### Pressure and the density of Ti2HgN2 (P4mm)

For Ti2HgN2 (P4mm), the pressure is sought that gives a density of 6.782 g/cm³ to within 0.050 g/cm³. Each setting is evaluated with PET-OMAD-S in UPET 0.3.1. Runs can be carried out at 0, 5, 10 and 15 GPa, and at no other settings.

The first run, at 10 GPa, gives 7.444 g/cm³. Given that pressure raises the density, and that the present value is too high, the setting 5 GPa follows. Its result is 7.150 g/cm³. According to a linear estimate from the last two runs, the target lies at about -1.3 GPa. A run at the nearest available setting, 0 GPa, gives 6.787 g/cm³. Since the target of 6.782 g/cm³ is met within the tolerance, the search stops here.